Among 16 crystals that contain aluminium, one with a minimum direct gap of 1.33 eV within 0.10 eV is sought. Each candidate is calculated separately using r2SCAN in VASP.

For each candidate, the volume per atom is already known from earlier calculations and is shown in the table.

```
candidate    structure  volume per atom (Å³)
MgAl4PbO8        F-43m                 10.68
LuAl2CNO          R-3m                 11.83
Al3Ga2In3N8       P3m1                 12.56
Y3AlInN5           R3m                 12.96
KAlTeS            Pmm2                 32.17
Al3In3Sb5As       Pmm2                 31.03
Al2GeSe          I-42d                 23.64
Al5As4P            R3m                 22.37
La2YAlO6         P-6m2                 15.17
Sr3AlAs3          Cmce                 28.85
Al8Sb4As3P          C2                 25.63
CaAlSiH           P3m1                 17.45
LaScAl2O6          R32                 10.26
Sc3Al2BN6         P3m1                 11.78
Y2AlN3            Immm                 12.73
Al3InP4          P-4m2                 21.67
```

For crystals that contain aluminium, earlier results indicate that the minimum direct gap is mostly smaller when the volume per atom is larger. This rule guided the next choice.

1. For the first candidate, LuAl2CNO, the result is 1.62 eV.
2. The result is too high, so a crystal with a larger volume per atom is chosen next: Y3AlInN5, with 12.96 Å³. It gives 1.86 eV.
3. The rule of thumb fails for Y3AlInN5, whose result is further from the target. So the volume per atom is not the only relevant quantity. Because the result is too high, CaAlSiH is calculated next, as its volume per atom of 17.45 Å³ is larger. It gives 1.53 eV.
4. A straight line through the last two results puts the target at a volume per atom of about 20.17 Å³. Of the crystals left, Al3InP4 comes nearest, at 21.67 Å³, and gives 1.90 eV.
5. The result for Al3InP4 moved away from the target, against the rule of thumb. The volume per atom therefore does not determine the result alone. Since the value is too high, the next candidate should have a larger volume per atom. Al8Sb4As3P (25.63 Å³) is chosen and gives 1.53 eV.
6. A straight line through the last two results puts the target at a volume per atom of about 27.77 Å³. Of the candidates left, Sr3AlAs3 comes nearest, with 28.85 Å³, and it gives 1.31 eV.

The search ends here, as this crystal fits the target. In total, six runs were made.